One at a time, 8 films with (100) faces that contain tellurium are calculated with PBE in SIESTA until one shows an ionisation energy of 4.914 eV, within 0.020 eV. Before these calculations, the structures were relaxed with another method, PBEsol.

Listed below is the band gap of each candidate, taken from earlier calculations.

| candidate | crystal structure | film | band gap (eV) |
|---|---|---|---|
| Zn5Te2S3(100) | C2 | 17.8 Å | 1.26 |
| IrSbTe(100) | Pca2_1 | 12.8 Å | 0.20 |
| NbBiTe4(100) | Pmn2_1 | 3.8 Å | 1.45 |
| BaHfTe3(100) | Pnma | 4.0 Å | 0.29 |
| MgHg2Te2S(100) | Imm2 | 8.9 Å | 0.94 |
| MgZnHgTe3(100) | Imm2 | 4.5 Å | 2.20 |
| Cd5TeSe2S2(100) | I-4m2 | 8.6 Å | 1.30 |
| MgHg4Te5(100) | I-4m2 | 6.9 Å | 1.15 |

Since earlier results for films with (100) faces that contain tellurium show a larger band gap mostly going with a higher ionisation energy, the candidates are chosen accordingly.

First comes MgZnHgTe3(100), with an ionisation energy of 5.203 eV. Too high a result calls for a smaller band gap, and NbBiTe4(100), with 1.45 eV, gives 5.274 eV. With NbBiTe4(100), the result moved further from the target, against the guide, so the band gap alone does not settle the matter. The search goes on. Since the result is too high, the next candidate has a smaller band gap. This is MgHg4Te5(100), at 1.15 eV, and it gives 4.907 eV. The crystal thus meets the target within the tolerance, and the search ended.